The aim is to find the biaxial strain in the (100) plane at which the density of PbTiO3 (P4mm) reaches 7.055 g/cm³, within 0.020 g/cm³. Calculations with PET-OMat-S in UPET answer this. Calculations could be carried out at -2.4, -1.2, 0, +1.2 and +2.4 % and at no other settings.

The first run, at 0 %, gives 7.176 g/cm³. The result so far is too high. It is known that stretching a crystal usually lowers its density. The next run therefore uses +1.2 %. It gives 7.056 g/cm³. The tolerance is met, and the search stops after two runs.